In this exercise, the maximum atomic spin moment of 10 crystals of the Cu3Au type is calculated one at a time with TPSS in VASP until one comes within 0.1 μB of 3.9 μB.

Earlier calculations give the density of states near the Fermi level of each candidate, listed in the table below.

| candidate | DOS within 0.2 eV of the Fermi level (states/eV per atom) |
|---|---|
| MnNi3 | 0.860 |
| MnPt3 | 0.760 |
| VAu3 | 0.849 |
| FePd3 | 0.814 |
| TiCu3 | 1.387 |
| FeNi3 | 0.725 |
| FeCo3 | 0.866 |
| MnZn3 | 0.554 |
| TiAg3 | 1.363 |
| Ni3Pt | 1.464 |

For crystals of the Cu3Au type, the density of states near the Fermi level and the maximum atomic spin moment mostly move in opposite directions in earlier results, with a higher density of states near the Fermi level going with a smaller maximum atomic spin moment. The choice below follows this.

Starting with MnNi3, the result is 3.2 μB.

That is too low, so the next candidate should have a lower density of states near the Fermi level: MnPt3, with 0.760 states/eV per atom. It gives 3.8 μB.

This crystal matches the target of 3.9 μB within the tolerance, so it is the one we were looking for.